### Search over number of layers for a wanted electron affinity of B2O3 (R-3c)

It was to be found at which number of layers the electron affinity of B2O3 (R-3c) comes to 1.977 eV, within 0.030 eV. For this, calculations were run with rev-vdW-DF2 in VASP. Calculations are restricted to the settings 1, 2, 3 and 4 layers, and no others can be run.

A value of 2.385 eV was obtained from the first run, at 2 layers. Too high a value was obtained, and one run does not show which way to go. A second run at 1 layer gave 1.960 eV. This lies within the tolerance, and the search was stopped after two runs.